The question for InSn3 (Fm-3m) is at which strain along [111] under uniaxial stress its volume per atom reaches 27.504 Å³, within 0.009 Å³. We answer it with MACE-MPA-0 calculations in MACE 0.3.16. The calculations can only be run at the following settings: -0.8, 0, +0.8 and +1.6 %.

The first run, at 0 %, gives 27.449 Å³.

As stretching a crystal usually gives it more volume, and the present value is too low, the search moves towards +0.8 %. With this setting we obtain 27.506 Å³.

With this value inside the tolerance, the search is complete after two runs.